For IrRe3 (I4/mmm), I searched for the biaxial strain in the (001) plane that gives a density of states near the Fermi level of 0.724 states/eV per atom within 0.003 states/eV per atom, using calculations with PBEsol in VASP. My calculations are limited to the settings -2, -1, 0, +1 and +2 %.

My first run, at +2 %, gave 0.807 states/eV per atom. The starting setting was already at the limit of the range, and the value was too high, so only one direction was left to search. The run with +1 % gave 0.765 states/eV per atom. I drew a straight line through my last two results, which crosses the target near 0.0 %. The nearest setting available was 0 %, giving 0.739 states/eV per atom. From a linear estimate based on the last two runs, the target should be at about -0.6 %. I ran the closest available setting, -1 %, and got 0.723 states/eV per atom. That is close enough to the target of 0.724 states/eV per atom, and the search ended after four runs.